I looked for the share of Ti replaced by Hf at which TiB2 (P6/mmm) has a density of 9.14 g/cm³, allowing 0.30 g/cm³ either way, and used PBEsol in VASP 6.6.1 for every run. The available settings are 0, 33.3, 66.7 and 100 %. No runs are possible between or beyond these values.

I began with a run at 0 % and got 4.59 g/cm³. My first run used a setting at one end of the available range, and its value was already too low. That left only the settings on one side, so I ran 66.7 % next, which gave 9.29 g/cm³. Since this lies within the tolerance, no further runs were needed. The search took two runs in total. By interpolating between the runs, I place the exact target of 9.14 g/cm³ at about 64.6 %.